Picking a crystal with a given surface energy from films that contain magnesium

Goal: among 13 films that contain magnesium, find one whose surface energy is 0.394 J/m², allowing 0.020 J/m² either way. We run SevenNet-l3i5 in SevenNet 0.13.0 for one candidate at a time.

The table below lists the mean nearest-neighbour distance for each candidate, as found in earlier calculations.

```
candidate          crystal structure    film  mean nearest-neighbour distance (Å)
MgTaNbO6(101)                P-42_1m   8.4 Å                               1.9223
MgF2(110)                     rutile   9.8 Å                               1.9730
MgZn3O4(010)                      Cm   8.1 Å                               1.9465
MgZn2CdO4(010)                  Amm2   7.9 Å                               1.9473
MgZnO2(11-20)                    R3m   8.2 Å                               1.9420
Mg2Zn2SeS3(11-20)               P3m1   5.9 Å                               2.3529
MgBe3O4(010)                      Cm   5.7 Å                               1.6164
MgTi2O5(001)                    Cmcm  15.2 Å                               1.8713
MgZn2O3(110)                  Cmc2_1   9.7 Å                               1.9425
Mg5ZnO6(100)                    C2/m  12.7 Å                               2.1198
La2MgMnO6(11-20)                 R-3   8.2 Å                               2.0079
MgSnAs2(11-20)                   R3m   8.6 Å                               2.5878
MgAl2(0001)                CdI2 type  21.5 Å                               2.9044
```

Earlier results for films that contain magnesium show that those with a larger mean nearest-neighbour distance mostly have a lower surface energy. We use that to pick the next candidate. Starting with MgBe3O4(010), we get 0.779 J/m². The result is above the target, so we move to a larger mean nearest-neighbour distance and try MgZnO2(11-20), at 1.9420 Å. It gives 1.085 J/m². For MgZnO2(11-20), the value went the wrong way despite the rule of thumb. Clearly the mean nearest-neighbour distance does not tell the whole story, but we keep going. To bring the value down, we choose a crystal with a larger mean nearest-neighbour distance, namely MgSnAs2(11-20) (2.5878 Å). The result is 0.403 J/m². The result falls inside the tolerance, so this crystal is the one we were after.